**Searching crystals of space group P1 for a given volume per atom**

We are looking among 11 crystals of space group P1 for one with a volume per atom of 9.9 Å³, give or take 0.9 Å³. Each candidate is calculated separately with PET-OMat-S+D3(BJ) in UPET.

The mean atomic mass of each candidate is already known and listed here.

```
candidate      mean atomic mass (u)
BiSb5Te3Se4S2                   105
Rb2Au2I3Cl3                     105
Zr2Br5Cl3                        69
AlGaIn2N4                        48
In4Cu4TeSe3S4                    75
Mg3Zn5Te2Se6                     71
CsSrCl3                          65
ZrHfS4                           66
H17C20N2ClO4                      9
Ga4InAs2P3                       64
HfSiCO6                          35
```

Earlier results for crystals of space group P1 show that those with a higher mean atomic mass mostly have a larger volume per atom. We use this to choose the next candidate.

The first candidate is Mg3Zn5Te2Se6, and its volume per atom comes out as 25.3 Å³.

Since that is too high, we choose HfSiCO6, with a lower mean atomic mass of 35 u, and obtain 12.0 Å³.

Above the target, so a lower mean atomic mass is next: H17C20N2ClO4 with 9 u. Result: 9.8 Å³.

So this crystal is the one we were looking for.